ZnGa2CdCu2S6 (P1): reaching a target in-plane stress by varying the biaxial strain in the (001) plane

The in-plane stress of ZnGa2CdCu2S6 (P1) depends on the biaxial strain in the (001) plane. We look for the biaxial strain in the (001) plane that gives 3.344 GPa, within 0.400 GPa. For this we run PBEsol calculations in the unnamed plane-wave code. Only a fixed set of settings is available. These are -2.4, -1.2, +1.2 and +2.4 %.

The first setting tried is -2.4 %. It yields -3.895 GPa. The last result was too low. The next step follows from the fact that more stretching needs more tensile stress. We therefore try +1.2 %. The run gives 1.817 GPa.

A linear estimate from the last two runs points to about +2.2 %. We take the nearest setting, +2.4 %. The result is 3.507 GPa. This result matches 3.344 GPa within the tolerance. So the search is complete.